Which of the films with (001) faces meets a target ionisation energy

Which of 9 films with (001) faces has an ionisation energy of 4.62 eV, within 0.20 eV? The ionisation energy is calculated with HSE06 in the unnamed code, one candidate at a time. The structures used here had been relaxed beforehand with a different method, PBE.

Here is the band gap for each candidate, taken from earlier calculations.

| candidate | crystal structure | film | band gap (eV) |
|---|---|---|---|
| Rb3B3H8Cl4(001) | – | 10 Å, Cl at the surface | 2.4 |
| RbBH4(001) | – | 10 Å, H at the surface | 6.7 |
| CO2(001) | P4_12_12 | 7.1 Å | 7.6 |
| Zr3HfO8(001) | Immm | 6.9 Å | 5.3 |
| SrCaSi(001) | Pnma | 9.1 Å | 0.6 |
| In2WO6(001) | P4_2/mnm | 19.3 Å | 2.7 |
| Mg2ZnO3(001) | Immm | 18.2 Å | 2.9 |
| Si(001) | Ia-3 | 6.7 Å, H-capped | 1.3 |
| Rb3B3H8F4(001) | – | 10 Å, F at the surface | 6.7 |

For films with (001) faces, earlier data suggest the band gap and the ionisation energy mostly rise together: a larger band gap usually means a higher ionisation energy. This steers the search.

First up is Rb3B3H8F4(001), which gives 7.43 eV. Above target. Next is Mg2ZnO3(001), chosen for its smaller band gap (2.9 eV), and it gives 5.28 eV. The last two results, taken on a straight line, suggest a band gap of roughly 1.7 eV. Nearest to that among the rest is Si(001) (1.3 eV), giving 4.73 eV. This crystal meets the target, so the search is done.